The search looked for a density of 4.220 g/cm³, within 0.300 g/cm³, among 13 crystals that contain silicon. Each candidate was calculated in turn in VASP at the LDA level.

The following table gives the known mean atomic mass of each candidate.

\begin{tabular}{lrr}
\hline
candidate & structure & mean atomic mass (u) \\
\hline
Si5GeN8 & Pm & 23.2 \\
TaMoSi3Ge & P4mm & 72.3 \\
TaNbSi4 & Pmma & 64.4 \\
SiGeN2O & Cm & 28.9 \\
Ta4Si3Ge & Cmmm & 110.1 \\
AgAuHgSiS4 & I-4 & 82.7 \\
IrSi & Pnma & 110.2 \\
Hf3SiO8 & Pmm2 & 57.6 \\
NiRuSi2 & P2\_1 & 54.0 \\
SiGe2Pb & P2 & 95.1 \\
TaSiAs & P4/nmm & 94.7 \\
SiSn3O8 & Immm & 42.7 \\
Ni2PdPtSi2 & P3m1 & 79.2 \\
\hline
\end{tabular}

Earlier results for crystals that contain silicon showed that those with a higher mean atomic mass mostly had a higher density, and this guided the choice of candidates. For the first candidate, TaNbSi4, the result was 7.332 g/cm³. Since the value exceeded the target, the next candidate was SiSn3O8, with a lower mean atomic mass of 42.7 u. Its result was 6.545 g/cm³. A candidate with a lower mean atomic mass was needed because the result was too high. Si5GeN8, with 23.2 u, gave 3.633 g/cm³. Drawing a straight line through the previous two results pointed to a mean atomic mass of about 27.1 u. Among those left, SiGeN2O (28.9 u) was closest. Its result was 3.811 g/cm³. After four runs, the search ended without a match. The results so far and the rule that guided the search placed the mean atomic mass of the wanted crystal between 28.9 u and 42.7 u, but none of the untried candidates fell in that range. The closest result was that of SiGeN2O, at 3.811 g/cm³.